**Searching crystals of space group Pm that contain nitrogen for a given Debye temperature**

Which of these 16 crystals of space group Pm that contain nitrogen has a Debye temperature of 577.84 K, within 10.00 K? We find out by calculating Debye temperature for one candidate after another with PET-OMat-S in UPET. From earlier calculations we already know the volume per atom for every candidate. The table lists them.

| candidate | volume per atom (Å³) |
|---|---|
| ScAlIn2N4 | 14.26 |
| ZnAl2SnN4 | 12.23 |
| YScGa2N4 | 13.95 |
| V3Ga3N8 | 12.89 |
| AlIn3SbN3 | 17.83 |
| Nb2W3C2N3 | 10.75 |
| ScIn3N4 | 15.72 |
| AlGa2BP2N2 | 13.81 |
| AlIn7AsN7 | 16.67 |
| Ti3CrCN3 | 9.42 |
| ZrHfCN | 12.36 |
| Hf2GeN4 | 15.13 |
| AlGa5As5N | 21.14 |
| Sc3Al3In2N8 | 13.26 |
| Al2Ga4P3N3 | 15.66 |
| Ge5SnN8 | 13.40 |

Earlier results for crystals of space group Pm that contain nitrogen show that those with a larger volume per atom mostly have a lower Debye temperature. We can use that to guide the choice.

1. Starting with V3Ga3N8, the result is 458.90 K.
2. Since the result is below the target, we pick Ti3CrCN3 with its smaller volume per atom of 9.42 Å³. That gives 864.68 K.
3. From a straight line through the last two results, the target sits at about 11.87 Å³ in volume per atom. Nearest of the remaining candidates is ZnAl2SnN4 (12.23 Å³), which gives 604.05 K.
4. A straight line through the last two results puts the target at a volume per atom of about 12.51 Å³. The closest remaining candidate is ZrHfCN, at 12.36 Å³, and it gives 573.07 K.

That's within the tolerance of the target, so we have found our crystal.